Our goal is a Fermi velocity of 5.5 ×10⁵ m/s, within 0.1 ×10⁵ m/s, and the candidates are 13 crystals that contain ruthenium. Each is calculated separately with LAK using VASP. Before these calculations, the crystal structures had been relaxed with a different method, namely PBE.

Each candidate's mean atomic mass, known beforehand, appears in the table that follows.

| candidate | mean atomic mass (u) |
|---|---|
| NiRu2 (CdI2 type) | 86.9 |
| FeRu (Cmmm) | 78.5 |
| AlCoRu (I4mm) | 62.3 |
| PtRu2 (CdI2 type) | 132.4 |
| Ag2AuRu (Pmm2) | 128.4 |
| FeRu (R-3m) | 78.5 |
| RuRe (R-3m) | 143.6 |
| TaNbRu2 (Pmmm) | 119.0 |
| CoRu2 (CdI2 type) | 87.0 |
| FeRu (CsCl type) | 78.5 |
| GaNi2Ru (Heusler) | 72.0 |
| AlRhRu (I4mm) | 77.0 |
| NiCuRu (P3m1) | 74.4 |

For crystals that contain ruthenium, earlier results suggest that the mean atomic mass and the Fermi velocity tend to rise together: a higher mean atomic mass mostly comes with a higher Fermi velocity. This guides the choice of candidates. Our first calculation is for GaNi2Ru, and it returns a Fermi velocity of 4.2 ×10⁵ m/s. Because the last value is too low, the next candidate should have a higher mean atomic mass. TaNbRu2, at 119.0 u, is chosen and yields 4.4 ×10⁵ m/s. That result is too low, so a crystal with a higher mean atomic mass comes next: RuRe, whose mean atomic mass is 143.6 u. It gives 5.7 ×10⁵ m/s. From the last two points, a straight line reaches the target at a mean atomic mass of about 139.8 u. We therefore calculate PtRu2, whose mean atomic mass of 132.4 u is closest, and obtain 5.5 ×10⁵ m/s. This crystal is therefore the one the search was looking for.